**CdO (zinc blende): setting the band gap by share of Cd replaced by Mg**

This brief seeks the share of Cd replaced by Mg that brings the band gap of CdO (zinc blende) to 0.840 eV within 0.100 eV, using PBE+D3(BJ) in VASP. No settings other than 0, 25, 50, 75 and 100 % are available for calculation.

First run: 1.072 eV at 50 %. This is too high, and one run does not show which way to move, so a second run is made at 75 %. It gives 2.099 eV.

Since the step went the wrong way, 25 % is tried next. It gives 0.473 eV. No available setting gives 0.840 eV within the tolerance. The neighbouring settings 25 % and 50 % bracket it, and 50 % is the closer, with 1.072 eV. On a straight line between them, the target is reached at about 40 %.